# Worked example: which of the crystals that contain indium has the wanted effective electron mass

The task is to find, among 10 crystals that contain indium, a crystal with an effective electron mass of 0.47 mₑ, within 0.02 mₑ. The effective electron mass is computed for one candidate after another, using LDA in CP2K.

For each candidate, the minimum direct gap is known from earlier work. We list them here.

```json
[
  {"candidate": "AlInB2N4", "structure": "P-4m2", "minimum direct gap (eV)": 1.958},
  {"candidate": "Ga2InP3", "structure": "Cm", "minimum direct gap (eV)": 1.005},
  {"candidate": "ScAl2InO6", "structure": "P-3m1", "minimum direct gap (eV)": 3.204},
  {"candidate": "InSnBr3", "structure": "Pnma", "minimum direct gap (eV)": 1.916},
  {"candidate": "Cs2In2Br3Cl3", "structure": "Fmm2", "minimum direct gap (eV)": 1.273},
  {"candidate": "Sc4InN5", "structure": "R-3m", "minimum direct gap (eV)": 1.292},
  {"candidate": "ScInN2", "structure": "R-3m", "minimum direct gap (eV)": 2.713},
  {"candidate": "Al2In2BAs5", "structure": "Cm", "minimum direct gap (eV)": 0.409},
  {"candidate": "Ga2In2AsP3", "structure": "Pmm2", "minimum direct gap (eV)": 0.487},
  {"candidate": "AlGaIn3As3P2", "structure": "Cm", "minimum direct gap (eV)": 0.382}
]
```

Among crystals that contain indium, a larger minimum direct gap mostly goes with a larger effective electron mass. This is known from earlier results. It helps us choose the next candidate.

A first calculation for ScInN2 yields an effective electron mass of 0.69 mₑ. We are above the target. We therefore move to a smaller minimum direct gap. The candidate InSnBr3 has 1.916 eV and gives 0.30 mₑ. From the last two points, a straight line predicts a minimum direct gap of roughly 2.263 eV. The nearest remaining crystal is AlInB2N4, with 1.958 eV. It yields 0.48 mₑ. This is within the tolerance. So this crystal is the one we were looking for.